For ScAl2InO6 (R3) we search for the biaxial strain in the (10-10) plane that gives a density of 5.026 g/cm³ within 0.010 g/cm³. Each run is a SevenNet-0 calculation in SevenNet. Calculations can be done at -2, -1, 0, +1 and +2 %, and at no other setting.

Starting point: 0 %, which gives 4.986 g/cm³. The current result is too low. It helps to recall that stretching a crystal usually lowers its density. Following that, we moved to −1 %, with a result of 5.049 g/cm³. We stop here with no setting that works. The results for −1 % and 0 % lie on either side of 5.026 g/cm³, and these two settings are next to each other, so there is nothing in between to try. Neither is within the tolerance. The closest is −1 %, giving 5.049 g/cm³, and a straight line between the two results crosses the target at about −0.6 %.